Adjusting biaxial strain in the (10-10) plane to reach a chosen mean nearest-neighbour distance in HfSiO4 (P-6m2)

Goal for HfSiO4 (P-6m2): find the biaxial strain in the (10-10) plane that gives a mean nearest-neighbour distance of 1.6877 Å, to within 0.0009 Å. Runs are done in the unnamed plane-wave code at the r2SCAN level. We can set up runs at -2, -1, 0, +1 and +2 % and at no other setting.

Starting at +1 %, the calculation gives 1.6969 Å.

So far the value is too high. Known from physics: stretching a crystal usually moves its atoms apart. Next run uses −1 % and gives 1.6895 Å.

The step helped but fell short. Next is −2 %, with 1.6849 Å.

Neighbouring settings −2 % and −1 % bracket 1.6877 Å, and neither result is within the tolerance. So no setting is found. −1 % comes closest with 1.6895 Å. Interpolating linearly gives about −1.4 % for the target.